### Ti2AlC (P6_3/mmc): finding the strain along [0001] under uniaxial stress that gives the wanted density

Here we look for a strain along [0001] under uniaxial stress that brings the density of Ti2AlC (P6_3/mmc) to 4.094 g/cm³. The tolerance is 0.006 g/cm³. The runs use PBEsol in the unnamed plane-wave code. Keep the available settings in mind. They are -2, -1, 0, +1 and +2 %, and nothing in between.

The first run, at -2 %, gives 4.161 g/cm³. With the value too high, we look to what we know: stretching a crystal usually lowers its density. This points to -1 %, which gives 4.134 g/cm³. We moved in the right direction but fell short. So we go on to 0 %. It gives 4.107 g/cm³. Right direction, not far enough. We continue to +1 % and get 4.079 g/cm³. The target of 4.094 g/cm³ is bracketed by 0 % and +1 %, which are neighbouring settings. Both results still fall outside the tolerance. We report 0 % as the closest, with 4.107 g/cm³. If we draw a straight line between the two results, the target sits at about +0.5 %.